Among 15 crystals that contain magnesium, one with a volume per atom of 29.33 Å³, within 0.80 Å³, was to be found. Candidates were calculated one at a time with PBE in VASP.

Below, each candidate is given with its mean atomic mass, which was known in advance.

| candidate | structure | mean atomic mass (u) |
|---|---|---|
| Mg3ZrN2 | C2/m | 32 |
| MgCl6 | Fm-3m | 34 |
| LiMg6Mo | R-3 | 31 |
| MgTe4 | P-43m | 107 |
| Mg5ZnS6 | P31m | 32 |
| SrMg3 | Pmm2 | 40 |
| Mg3CdSe4 | Amm2 | 63 |
| CaMg3Si4O12 | C2 | 21 |
| MgC2 | CdI2 type | 16 |
| MgSi4N | Cmmm | 25 |
| Mg3ZrN2 | P6/mmm | 32 |
| Mg3Te | P4/mmm | 50 |
| EuMg2Sb2 | P-3m1 | 89 |
| MgIr2H2 | I4/mmm | 82 |
| Mg3CdS2 | P6mm | 42 |

Among crystals that contain magnesium, earlier results indicate that the volume per atom is mostly larger where the mean atomic mass is higher. This served as a guide in the search.

First, Mg3ZrN2 (C2/m) was calculated, with a result of 16.26 Å³. Too low a result was obtained, and the next candidate, MgIr2H2, was picked for its higher mean atomic mass of 82 u. Its result is 12.25 Å³. The rule of thumb did not hold for MgIr2H2: its result lies further from the target. So more than the mean atomic mass counts, and further candidates were calculated. To bring the result up, MgTe4 was taken next, as its mean atomic mass of 107 u is higher. It gave 32.58 Å³. To bring the result down, EuMg2Sb2 was taken next, as its mean atomic mass of 89 u is lower. It gave 29.60 Å³. The target is met by EuMg2Sb2, which gave 29.60 Å³. The search took four runs.